### On the biaxial strain in the (0001) plane at which GeSiC2 (R3m) attains a prescribed band gap

Calculations with GPAW 26.7.0, using PBE0@PBE, are employed to determine the biaxial strain in the (0001) plane at which the band gap of GeSiC2 (R3m) equals 1.78 eV to within 0.02 eV. Before these calculations, the structures were relaxed using PBEsol. Calculations are, however, available only at 0, +1, +2 and +3 %, so the answer must be drawn from these settings alone.

A first calculation at 0 % produces 1.65 eV. +1 % is taken next, because the first run, made at the outermost setting, returned a value that was too low and so left only one direction open. The value at +1 % is 1.78 eV. The result lies within the tolerance, so no further runs are needed.